**Search among crystals of the CsCl type that contain tin for a given density of states near the Fermi level**

One candidate at a time, r2SCAN calculations in VASP are used to find which of 10 crystals of the CsCl type that contain tin reaches a density of states near the Fermi level of 1.62 states/eV per atom, to within 0.01 states/eV per atom.

Values of volume per atom for the candidates are known from earlier calculations and are given in the following table.

```
candidate  volume per atom (Å³)
CuSn                       18.4
NiSn                       15.9
ThSn                       29.2
AgSn                       22.1
AuSn                       21.7
SnPb                       29.1
SiSn                       21.0
PtSn                       18.6
SnSb                       26.9
CoSn                       15.4
```

Earlier results for crystals of the CsCl type that contain tin show that those with a larger volume per atom mostly have a higher density of states near the Fermi level. This trend, which holds for crystals of the CsCl type that contain tin, was used to guide the choice.

The search begins with SiSn, which gives 0.50 states/eV per atom.

Below target, hence a candidate with a larger volume per atom: ThSn (volume per atom 29.2 Å³) gives 1.62 states/eV per atom.

This crystal is the one sought, and the search ends here.